# Worked solution: a target density among crystals that contain carbon

Here I look among 9 crystals that contain carbon for one with a density of 11.3 g/cm³ within 0.3 g/cm³, calculating each candidate in turn with PBEsol in the unnamed code.

Below is the mean atomic mass of every candidate, known before the search.

```
candidate     structure  mean atomic mass (u)
TiTaWC            P-6m2                 106.2
ScCoBC             P4mm                  31.7
Ag2CO3             C2/m                  46.0
Ta2Nb2C3            R3m                  83.4
Zr3C2              R-3m                  59.5
NbAlC2             P3m1                  36.0
Mg2CoNi4RhC2     I4/mmm                  46.9
Ti2Ta3V2C7         R-3m                  58.9
HfTi2Nb3C5N          Cm                  52.3
```

I choose using a trend from earlier results for crystals that contain carbon: where the mean atomic mass is higher, the density is mostly higher as well.

For NbAlC2, my first candidate, I obtain 4.9 g/cm³.

Too low. I move to a higher mean atomic mass and choose Ta2Nb2C3 (83.4 u), which gives 11.4 g/cm³.

This is the crystal I was looking for, found after two runs.